Calculations with PBEsol in VASP 6.6.1 are used to find the pressure that brings the lattice parameter a of AlHgO2 (R-3m) to 2.8713 Å, within 0.0020 Å. Calculations can be done at 0, 2, 4 and 8 GPa and at no other setting.

The first value, obtained at 0 GPa, is 2.8828 Å. It is known that pressure usually shortens the lattice parameters. With the current value too high, the search continues at 2 GPa, which yields 2.8720 Å. The result lies close enough to 2.8713 Å, so the search stops after two runs.